The goal is to find which of 11 crystals that contain germanium has a density of 12.660 g/cm³, within 0.300 g/cm³. The density is calculated with PBE in the unnamed plane-wave code, one candidate at a time. The mean atomic mass is already known for every candidate. It is listed in the table below.

| candidate | structure | mean atomic mass (u) |
|---|---|---|
| ZrSi2Ge2SnN8 | Pm | 37.39 |
| CaSiGe | R3m | 46.93 |
| MoSiGe | Pmn2_1 | 65.55 |
| Pt8SiGe3 | P4/mmm | 150.55 |
| SiGe6Sn5 | P31m | 88.12 |
| Ge5Sn7 | P3m1 | 99.51 |
| GeSn3C2 | I-4m2 | 75.46 |
| TaMoSi2Ge2 | I4_1md | 79.72 |
| Co2Pt2SiGe | Pm | 101.46 |
| MgGeSnO5 | Amm2 | 36.95 |
| Zn2Ge2AsP3 | C2 | 55.48 |

Among crystals that contain germanium, a higher mean atomic mass mostly goes with a higher density. This is known from earlier results. It helps us choose the next candidate.

The search begins with GeSn3C2. Its density is 6.162 g/cm³. This result is too low. So the next candidate should have a higher mean atomic mass. I chose Pt8SiGe3, with a mean atomic mass of 150.55 u. It gives 14.920 g/cm³. The last result is above the target. So I looked for a lower mean atomic mass. Co2Pt2SiGe has a mean atomic mass of 101.46 u and gives 12.700 g/cm³. The result lies within the tolerance. This crystal is the answer, found after three runs.